We want to find, among 10 crystals of two elements, a crystal whose maximum zone-centre phonon frequency without LO shift is 235.78 cm⁻¹, allowing 9.00 cm⁻¹. The maximum zone-centre phonon frequency without LO shift is calculated for one candidate after another with PBEsol in GPAW 26.7.0.

For every candidate we already have the mean atomic mass, and the table gives it.

| candidate | structure | mean atomic mass (u) |
|---|---|---|
| TaMo2 | P-3m1 | 124.3 |
| LaBi | rock salt | 173.9 |
| In2S3 | R-3c | 65.2 |
| ScCu | CsCl type | 54.3 |
| Zn3Sn | Cu3Au type | 78.7 |
| Al2Co | CdI2 type | 37.6 |
| MnB2 | P6/mmm | 25.5 |
| SiGe5 | I-4m2 | 65.2 |
| Cr2Tl | I4/mmm | 102.8 |
| NiRh2 | Immm | 88.2 |

Earlier results for crystals of two elements show that those with a higher mean atomic mass mostly have a lower maximum zone-centre phonon frequency without LO shift, and this guides the choice. The first candidate is Cr2Tl, and its maximum zone-centre phonon frequency without LO shift comes out as 335.03 cm⁻¹. Since the value is too high, we pick a candidate with a higher mean atomic mass. That is TaMo2, at 124.3 u, which yields 233.07 cm⁻¹. So this is the crystal in question, and no further candidates need to be checked.